We looked for the biaxial strain in the (001) plane at which TiPtSn (half-Heusler) has a density of 9.825 g/cm³, to within 0.010 g/cm³, using CHGNet 0.3.0 in the chgnet package. Only the settings -3, -1.5, 0, +1.5 and +3 % were available for the runs.

We started at 0 %, which gave 9.997 g/cm³. Because stretching a crystal usually lowers its density and the last result was too high, the next setting followed directly: +3 %. Its run gave 9.829 g/cm³. With that, the target was met and the search was closed.